Setting the lattice parameter a of W2MoS9 (Cmmm) through the pressure

For W2MoS9 (Cmmm), a lattice parameter a of 8.8931 Å is wanted, within 0.0040 Å. The pressure that gives it is found from PET-OMAD-S calculations in UPET 0.3.1. Calculations can be carried out at 0, 0.5, 1 and 2 GPa, and at no other settings.

The starting point is 1 GPa. There, 8.9340 Å is found.

The present value is too high. The side to search is set by a known relation: pressure usually shortens the lattice parameters. Accordingly 2 GPa is used. It yields 8.8927 Å.

The target of 8.8931 Å is therefore reached within the tolerance. The search stops here.